The aim is to find, among 12 crystals that contain mercury, a crystal whose longitudinal speed of sound is within 0.050 km/s of 4.461 km/s. Each candidate is calculated in turn with Stillinger-Weber in LAMMPS 22 Jul 2025.

From earlier calculations, the candidates have the following volumes per atom.

| candidate | structure | volume per atom (Å³) |
|---|---|---|
| Cd5HgSe4S2 | P3m1 | 26.777 |
| CdHg2Se3 | Cmc2_1 | 27.997 |
| Hg7Se3S4 | R3m | 26.353 |
| ZnHg2TeS2 | Imm2 | 25.998 |
| Cd5Hg2Te6Se | Imm2 | 32.937 |
| Cd3HgTe2SeS | P3m1 | 29.895 |
| ZnCd2HgTe4 | P3m1 | 32.362 |
| Zn4Hg2SeS5 | P3m1 | 21.831 |
| ZnCd4HgS6 | Cm | 23.987 |
| Hg6SeS5 | P-4m2 | 25.603 |
| Cd5Hg2S7 | R3m | 24.919 |
| Hg4TeSeS2 | Pmm2 | 27.795 |

Previous results for crystals that contain mercury link a larger volume per atom mostly to a lower longitudinal speed of sound, and the choice is based on this.

The first candidate, Hg4TeSeS2, gives 3.177 km/s. Since the result is too low, we turn to a smaller volume per atom and take Zn4Hg2SeS5 (21.831 Å³). It gives 4.484 km/s. This result is within tolerance of the target, so this is the crystal sought.